Using VASP with PBEsol, I went through 10 films with (100) faces that contain nickel one at a time to find one with a density of states near the Fermi level of 1.113 states/eV per atom, within 0.040 states/eV per atom. Earlier calculations give the mean nearest-neighbour distance of every candidate, listed below.

```
candidate        crystal structure                    film  mean nearest-neighbour distance (Å)
NiIrSi2(100)                Pmn2_1                   5.2 Å                                 2.29
YNi2Si2(100)                I4/mmm                   7.8 Å                                 2.37
FeNi(100)                     Pmmn                   6.3 Å                                 2.38
CoNiSi(100)                   Pnma                   7.4 Å                                 2.27
Ni4SiGe(100)                Pmn2_1                   7.5 Å                                 2.34
Ni2Ir3(100)                   C2/m                  11.3 Å                                 2.54
Ni2Cu3(100)                   C2/m                  10.8 Å                                 2.43
HfTiNi2Si4(100)                  –  8 Å, Hf at the surface                                 2.39
CoNi4(100)                    C2/m                   7.1 Å                                 2.39
HfNi4W(100)                   C2/m                   3.9 Å                                 2.51
```

Guide for the choice: in earlier results for films with (100) faces that contain nickel, those with a larger mean nearest-neighbour distance mostly also have a higher density of states near the Fermi level. The first run is for HfNi4W(100): 1.210 states/eV per atom. That's too high, so next is a crystal with a smaller mean nearest-neighbour distance: Ni2Cu3(100), at 2.43 Å. It gives 1.115 states/eV per atom. This crystal fits the target of 1.113 states/eV per atom. The search ends here.